Finding the biaxial strain in the (0001) plane that gives CrTe (NiAs type) a chosen volume per atom

At which biaxial strain in the (0001) plane does the volume per atom of CrTe (NiAs type) reach 20.07 Å³, to within 0.03 Å³? Calculations with PBEsol in GPAW 26.7.0 answer this. The choice is restricted to -3, -2, -1 and 0 %.

At 0 %, the first calculation gives 20.75 Å³. So far the result is too high. It is known that stretching a crystal usually gives it more volume. The search therefore moves to -2 %, which gives 20.32 Å³.

A straight line through the last two runs reaches the target at about -3.2 %. The nearest available setting, -3 %, gives 20.09 Å³. This is close enough, and the search ends.